The question for Si3N4 (P31c) is which biaxial strain in the (0001) plane puts its density at 3.07 g/cm³, allowing 0.01 g/cm³ either way. We find out with PET-OMat-S calculations in UPET. The settings available for the runs were -1, -0.5, 0, +0.5 and +1 %, and no others.

Starting with 0 %, we get 3.12 g/cm³.

The value so far is too high. Since stretching a crystal usually lowers its density, the next setting should lie on the side that corrects this, so we try +1 %, which gives 3.07 g/cm³. With this result inside the tolerance, we can stop the search.